The pressure at which Ta (bcc) reaches a given product of resistivity and mean free path

At what pressure does the product of resistivity and mean free path of Ta (bcc) come to 3.929 ×10⁻¹⁶ Ω m², within 0.020 ×10⁻¹⁶ Ω m²? This is answered by calculations with PBE, carried out in Quantum ESPRESSO. Calculations exist at 0, 5, 10 and 20 GPa. Settings in between were not run.

A first run is made at 0 GPa. It gives 4.279 ×10⁻¹⁶ Ω m². The search started at one end of the available settings. That first value is too high, so the remaining candidates all lie on one side, and 10 GPa comes next. Its result is 4.072 ×10⁻¹⁶ Ω m². Following a straight line through the two most recent runs, the target would be met at roughly 16.9 GPa. At 20 GPa, the nearest setting, the result is 3.935 ×10⁻¹⁶ Ω m². This meets the target of 3.929 ×10⁻¹⁶ Ω m² within the tolerance. The search took three runs in total.